# The biaxial strain in the (001) plane at which BaS (rock salt) reaches a given volume per atom

The task is to find the biaxial strain in the (001) plane at which BaS (rock salt) has a volume per atom of 33.372 Å³, within 0.070 Å³. The runs use PBE+D3(BJ) in SIESTA. Only the following settings are available: 0, +0.8, +1.6 and +2.4 %.

At +2.4 %, the first run gives 33.835 Å³. Because stretching a crystal usually gives it more volume and the current value is too high, the next setting to try is +0.8 %. This yields 32.938 Å³. By a linear estimate the target lies near +1.57 %. The nearest setting available is +1.6 %. Result: 33.386 Å³. That meets the tolerance, and the search stops after three runs.